Screening of crystals of space group Imm2 for a chosen transverse speed of sound

This section looks among 13 crystals of space group Imm2 for one whose transverse speed of sound lies within 0.10 km/s of 2.92 km/s. Each candidate was calculated in turn with PET-MAD-S 1.6 in UPET 0.3.1. Earlier calculations give the mean nearest-neighbour distance for every candidate, as shown below.

| candidate | mean nearest-neighbour distance (Å) |
|---|---|
| Mg2Hg3Te4Se | 2.754 |
| Ga2BP3 | 2.110 |
| Al2Ga2InP5 | 2.388 |
| Al3AsP2 | 2.385 |
| Zr3HfNbC3N2 | 2.269 |
| Au3Sn | 2.849 |
| Hf2SeS | 2.643 |
| Cu2GeTe3 | 2.567 |
| PtReTe2S2 | 2.468 |
| Ga2InAsP2 | 2.423 |
| Ba4LiAuPt2As4 | 2.840 |
| SnPb2C3 | 2.224 |
| Al2In6Sb2As5P | 2.552 |

Earlier results for crystals of space group Imm2 show that those with a larger mean nearest-neighbour distance mostly have a lower transverse speed of sound, and I used this to guide the choice. A first calculation for Mg2Hg3Te4Se gave 1.42 km/s. To bring the value up, I chose PtReTe2S2, whose mean nearest-neighbour distance is smaller at 2.468 Å. Its result was 1.34 km/s. Against expectation, PtReTe2S2 moved the value away from the target, and the mean nearest-neighbour distance is therefore not the whole story. To bring the value up, I chose Ga2BP3, whose mean nearest-neighbour distance is smaller at 2.110 Å. Its result was 4.25 km/s. From the last two results, a linear estimate pointed to a mean nearest-neighbour distance of about 2.274 Å. Among the remaining candidates, Zr3HfNbC3N2 was closest, with 2.269 Å, and its result was 4.37 km/s. With Zr3HfNbC3N2, the value moved away from the target instead of toward it, so the mean nearest-neighbour distance cannot be the only factor. As the result was above the target, the next candidate needed a larger mean nearest-neighbour distance. Ga2InAsP2, with 2.423 Å, gave 2.90 km/s. This crystal is the one that was sought, and the search ended after five runs.